A crystal with a volume per atom of 24.15 Å³, within 0.60 Å³, is sought among 12 crystals that contain gallium. One candidate at a time is calculated with PET-OMat-S in UPET.

Below, each candidate is listed with its known mean atomic mass.

<table>
<tr><th>candidate</th><th>structure</th><th>mean atomic mass (u)</th></tr>
<tr><td>Ga2InAgS4</td><td>I4/m</td><td>61</td></tr>
<tr><td>GaAs</td><td>R-3m</td><td>72</td></tr>
<tr><td>VGaSiC</td><td>P3m1</td><td>40</td></tr>
<tr><td>Ga2B3SbN6</td><td>P3m1</td><td>31</td></tr>
<tr><td>CaGa2P2</td><td>R-3m</td><td>48</td></tr>
<tr><td>Al3Ga4InSb4As4</td><td>Pm</td><td>79</td></tr>
<tr><td>GaInAs2</td><td>P4/mmm</td><td>84</td></tr>
<tr><td>Ga3AlAs4</td><td>P3m1</td><td>67</td></tr>
<tr><td>Nb4Zn3Ga6Si3</td><td>Pmm2</td><td>67</td></tr>
<tr><td>ScGaInN3</td><td>P3m1</td><td>45</td></tr>
<tr><td>Ga4Sb2AsP</td><td>Pm</td><td>79</td></tr>
<tr><td>Ti2Ga</td><td>P6_3/mmc</td><td>55</td></tr>
</table>

For crystals that contain gallium, earlier results link the mean atomic mass to the volume per atom. Those with a higher mean atomic mass mostly have a larger volume per atom. The search makes use of this trend. The first candidate is Al3Ga4InSb4As4, with a volume per atom of 27.54 Å³. This result is too high, so the next candidate should have a lower mean atomic mass. It is Ga3AlAs4, with a mean atomic mass of 67 u, and gives 23.75 Å³. This crystal is the one that was sought. Its value matches the target of 24.15 Å³ within the tolerance.